Finding the pressure that gives HfSi4Ge4C (R3m) the wanted lattice parameter a

Here's the question: at which pressure does the lattice parameter a of HfSi4Ge4C (R3m) reach 3.5321 Å, to within 0.0090 Å? We answer it with AM05 calculations in SIESTA. Before guessing, remember that the setting can only be 0, 2.5, 5 and 7.5 GPa, because those are the runs we are able to do.

Our first run is at 5 GPa, and it returns 3.3931 Å.
We are too low at this point. The physics helps here: pressure usually shortens the lattice parameters. So we move to 0 GPa, and that gives 3.5298 Å.
Close enough to 3.5321 Å, and the search ends after two runs.